**A screen of crystals that contain germanium for a target Young's modulus**

Among 10 crystals that contain germanium, we look for one with a Young's modulus of 83.1 GPa, within 5.0 GPa, calculating the Young's modulus with PET-OMat-S in UPET for one candidate at a time.

For reference, the table below lists the volume per atom of each candidate, taken from earlier calculations.

| candidate | structure | volume per atom (Å³) |
|---|---|---|
| Si3GeSnC | P1 | 19.090 |
| FeMoGe | P-62m | 13.683 |
| ZrWSi2Ge2 | C2 | 15.882 |
| SiGe4Sn5 | Cm | 29.363 |
| Au2GeSe3 | Imm2 | 26.175 |
| Zn2GeSnAs4 | I-4 | 24.936 |
| ZnNi2Ge | Heusler | 12.263 |
| SrCdGe | P-6m2 | 28.349 |
| Ge3Pb | Cmcm | 28.522 |
| Si3Ge2SnC2 | Cmm2 | 16.722 |

For crystals that contain germanium, earlier results indicate that the Young's modulus is mostly lower where the volume per atom is larger. We rely on this when choosing candidates. For ZnNi2Ge, the first candidate, we obtain 93.5 GPa. To bring the result down, we pick a crystal with a larger volume per atom, namely FeMoGe (13.683 Å³), and obtain 188.1 GPa. The result for FeMoGe moved away from the target, against the rule of thumb, so the volume per atom is not all that matters here. We continue the search. Being above the target, this calls for a candidate with a larger volume per atom. Zn2GeSnAs4, at 24.936 Å³, gives 81.6 GPa. This is within the tolerance of the target value, so this crystal is the one we were looking for, found after three runs.